# Identification of a crystal with a specified band gap among crystals that contain antimony

Which of 12 crystals that contain antimony has a band gap of 2.908 eV, within 0.090 eV? Candidates were calculated one at a time using HSE06 in the unnamed code.

Earlier calculations had given the following values of formation energy for the candidates.

| candidate | formation energy (eV/atom) |
|---|---|
| LiLuRhSb (F-43m) | -1.02 |
| Li9BiSb2 (Immm) | -0.70 |
| Al2SbAs (P4/mmm) | -0.06 |
| In6Sb3As2P (Cm) | -0.25 |
| Ga4SbAs3 (Cm) | -0.37 |
| In6Bi2Sb3P (Cm) | -0.15 |
| Cd2BiSbO6 (R3) | -1.21 |
| Al4Sb3As (Pm-3m) | -0.01 |
| ZnSnSbP (Cc) | -0.17 |
| Ga6SbAsP4 (C222) | -0.43 |
| CdSbO3 (R3) | -1.17 |
| LiScRhSb (F-43m) | -1.07 |

The choice was guided by earlier results for crystals that contain antimony, among which a higher formation energy mostly went with a smaller band gap. Run one was done for Al4Sb3As and gave 0.000 eV. With the result too low, the search moved to a lower formation energy: Cd2BiSbO6 (-1.21 eV/atom), which gave 2.870 eV. This crystal matched the requirement, and the search ended after two runs.